# The minimum optical phonon frequency of crystals of space group I-4m2 that contain sulfur and the search for a given value

Using PET-OMat-S in UPET, I calculated the minimum optical phonon frequency for one candidate at a time, to find which of 11 crystals of space group I-4m2 that contain sulfur reaches 48 cm⁻¹ within 1 cm⁻¹.

The following table gives the bulk modulus of the candidates, taken from earlier calculations.

```
candidate,bulk modulus (GPa)
Cd5Te2S3,44.29
Hg5Te2S3,42.12
Zn5Te2S3,56.14
Hg5Se3S2,42.84
Mg3Se2S,47.95
MgCd4S5,53.83
Zn5TeS4,61.81
Mg2Cd3TeS4,49.00
Zn5TeSe2S2,56.93
Hg5SeS4,47.04
Mg2HgSe2S,46.69
```

The search was guided by a trend seen in earlier results for crystals of space group I-4m2 that contain sulfur, namely that a higher bulk modulus mostly comes with a higher minimum optical phonon frequency. I began with Mg2Cd3TeS4, whose minimum optical phonon frequency came out as 30 cm⁻¹. That is too low, so I took a crystal with a higher bulk modulus next: Zn5Te2S3, with a bulk modulus of 56.14 GPa. It gave 45 cm⁻¹. A linear estimate from the last two results gives a bulk modulus of about 57.57 GPa. The closest remaining candidate is Zn5TeSe2S2, with 56.93 GPa, which gave 47 cm⁻¹. At 47 cm⁻¹, Zn5TeSe2S2 meets the target of 48 cm⁻¹, and no further runs were needed after three runs.